## Which of the films that contain manganese has the wanted work function

We look among 8 films that contain manganese for one with a work function of 4.6 eV, within 0.1 eV. Each candidate is calculated separately with PBEsol in GPAW. Earlier calculations give the mean nearest-neighbour distance of each candidate, as listed in the table below.

| candidate | crystal structure | film | mean nearest-neighbour distance (Å) |
|---|---|---|---|
| MnCoSi(010) | Pnma | 7.2 Å | 2.3114 |
| MnP(001) | Pnma | 8.7 Å | 2.2554 |
| MnAs(001) | Pnma | 6.0 Å | 2.3750 |
| MnFeB2(010) | Pmc2_1 | 8.1 Å | 1.9223 |
| NbMn(010) | Cmmm | 6.7 Å | 2.5465 |
| MnNi(110) | CsCl type | 10.1 Å | 2.4451 |
| MnGa(110) | P4/mmm | 3.8 Å | 2.6111 |
| MnZn2Au(110) | P4/mmm | 5.9 Å | 2.6320 |

Earlier results for films that contain manganese show that those with a larger mean nearest-neighbour distance mostly have a smaller work function. We use this to decide which candidate to try next. For MnNi(110), the first crystal we calculate, the work function is 4.8 eV. The value exceeds the target, so MnZn2Au(110), with a larger mean nearest-neighbour distance of 2.6320 Å, comes next and gives 4.6 eV. We have found the crystal we were looking for, after two runs.